**A search of crystals of three elements for a prescribed maximum zone-centre phonon frequency without LO shift**

This section searches 14 crystals of three elements for a maximum zone-centre phonon frequency without LO shift of 645 cm⁻¹ within 20 cm⁻¹, calculating one candidate at a time with PET-OMAD-S in UPET.

From earlier calculations, the volume per atom of the candidates is as follows.

| candidate | structure | volume per atom (Å³) |
|---|---|---|
| KMgAs | P4/nmm | 26.3 |
| In2Bi3Sb | P-6m2 | 30.6 |
| LaIn3Si2 | P6/mmm | 23.7 |
| NaSbO3 | R-3 | 13.2 |
| TiPtSi2 | P2_1/m | 15.3 |
| LiPd2As | Heusler | 13.8 |
| Ti5NbN6 | C2/m | 9.5 |
| LuAlSn | Imma | 21.9 |
| Zn2TeS | P-4m2 | 23.4 |
| InCuAu2 | P-6m2 | 17.0 |
| HfTa3Si8 | Amm2 | 14.9 |
| Ti2SiC | Imm2 | 12.0 |
| Si5Ge3C2 | I-4m2 | 16.1 |
| Hf3CN | R3m | 14.1 |

Earlier results for crystals of three elements show that those with a larger volume per atom mostly have a lower maximum zone-centre phonon frequency without LO shift. This guides the choice of the next candidate. NaSbO3 is calculated first and gives 624 cm⁻¹. This is too low, so a crystal with a smaller volume per atom is taken next: Ti2SiC, with a volume per atom of 12.0 Å³. It gives 650 cm⁻¹. This crystal is therefore the one sought, and the search ends.